To find an electron affinity of 2.447 eV within 0.060 eV among 9 sheets that contain chlorine, the candidates are calculated one by one with rVV10 in VASP.

The table below lists the band gap of every candidate, taken from earlier calculations.

```
candidate,form,band gap (eV)
CdNiCl4,single layer,1.40
MnZnCl4,single layer,1.72
FeCl3,2 layers,0.33
Sc2CCl2,3 layers,0.85
TiGaCl6,single layer,0.31
CoCl2,4 layers,0.49
MnCl3,single layer,0.58
MnNiBr2Cl2,single layer,0.21
CaCl2O4,2 layers,2.44
```

Among sheets that contain chlorine, a larger band gap mostly goes with a smaller value of electron affinity, according to earlier results. The search makes use of this.

The calculation for FeCl3, taken first, yields 6.938 eV. The result lies above the target. The search therefore moves to CaCl2O4, whose band gap is larger at 2.44 eV, and obtains 2.461 eV. This crystal matches the target 2.447 eV, so the search stops here after two runs.